# Finding the biaxial strain in the (0001) plane that gives Si3N4 (P31c) a target band gap

Here we search for the biaxial strain in the (0001) plane that brings the band gap of Si3N4 (P31c) to 5.12 eV within 0.03 eV, using PBEsol in VASP 6.6.1. The available settings are -3.6, -2.4, -1.2 and 0 %, and no others can be used for a run.

We begin with -1.2 %, which gives 4.76 eV. We are below the target and need a second point to find the direction. At -2.4 % the result is 4.96 eV. The linear estimate from the two latest results is about -3.4 %. The closest setting to that is -3.6 %, which gives 5.11 eV. This is close enough to 5.12 eV, so the search is complete after three runs.